## Solution: a crystal among crystals of space group R3m that contain nitrogen with a set elastic constant C44

The task is to find, among 12 crystals of space group R3m that contain nitrogen, one whose elastic constant C44 is 186.6 GPa to within 6.0 GPa. Each candidate is calculated separately with PET-MAD-S 1.6 in UPET 0.3.1.

We begin from earlier calculations, which give the following formation energy for the candidates.

| candidate | formation energy (eV/atom) |
|---|---|
| Ti4WC2N3 | -1.313 |
| Ti4TaC2N3 | -1.518 |
| GaIn6As5N2 | -0.136 |
| GaB4As2N3 | -0.121 |
| Al3Ga4As4N3 | -0.352 |
| ZrNb4C2N3 | -1.114 |
| GaBAsN | -0.346 |
| HfTi3CN3 | -1.757 |
| HfNb4C2N3 | -1.129 |
| HfTiN2 | -1.658 |
| Sc2AlGaN4 | -1.489 |
| TiNb4C2N3 | -1.106 |

Earlier results for crystals of space group R3m that contain nitrogen show that those with a higher formation energy mostly have a lower elastic constant C44. This guides the choice.

For the first candidate, GaB4As2N3, the calculation gives 82.5 GPa. The result is below the target. We therefore turn to a crystal with a lower formation energy, namely HfNb4C2N3 (-1.129 eV/atom), and obtain 158.7 GPa. A straight line through the last two results puts the target at a formation energy of about -1.498 eV/atom. Among the remaining candidates, Sc2AlGaN4 comes nearest, with -1.489 eV/atom, and gives 127.4 GPa. Contrary to expectation, the result for Sc2AlGaN4 lies further from the target. The formation energy is only a rough guide, and we continue. To bring the value up, we pick a crystal whose formation energy is lower: HfTiN2, at -1.658 eV/atom. The result is 72.3 GPa. With HfTiN2, the value moved away from the target instead of towards it. This shows that the formation energy does not settle the matter alone, and the search continues. To bring the value up, we pick a crystal whose formation energy is lower: HfTi3CN3, at -1.757 eV/atom. The result is 184.1 GPa. No further crystals need to be checked, since this one is within the tolerance of the target.